Among 11 point defects in crystals that contain silicon, is there one whose substitution energy comes to 3.5 eV, within 0.1 eV? The substitution energy of each candidate is worked out in turn, using PET-OMat-S in UPET.

The table that follows sets out the change in volume per atom for each candidate, taken from earlier calculations.

| candidate | crystal structure | defect | change in volume (%) |
|---|---|---|---|
| WSiC2 | R3m | Cr-doped, cell of 28 atoms | -1.1 |
| PtSi | Pnma | Sn-doped, cell of 32 atoms | 3.1 |
| ZrTiSi2Ge2 | C2 | Cu-doped, cell of 36 atoms | 0.1 |
| ZrCoNiSi2 | I-4m2 | Hf-doped, cell of 25 atoms | -0.3 |
| Ni3PtSi2Ge2 | Amm2 | Al-doped, cell of 32 atoms | 2.1 |
| FeSi | CsCl type | Mn-doped, cell of 32 atoms | 0.2 |
| SiGe2 | Cmcm | P-doped, cell of 24 atoms | -0.1 |
| VCoSi | half-Heusler | Fe-doped, cell of 48 atoms | 0.1 |
| Si5Ge8Sn3 | Pmm2 | Sb-doped, cell of 32 atoms | 2.3 |
| TiPdSi2 | Pmn2_1 | Al-doped, cell of 32 atoms | 0.4 |
| LaMg4Si3 | P4/mmm | Bi-doped, cell of 32 atoms | 3.1 |

Earlier results for point defects in crystals that contain silicon show that those with a larger change in volume per atom mostly have a higher substitution energy as well, which helps to guide the choice.

1. The first candidate is Al-doped Ni3PtSi2Ge2, with a substitution energy of 1.3 eV.
2. The result falls short, pointing to a crystal with a larger change in volume per atom. We take Sn-doped PtSi, at 3.1 %, and obtain 3.5 eV.

With that result, the search has found its crystal, after two runs.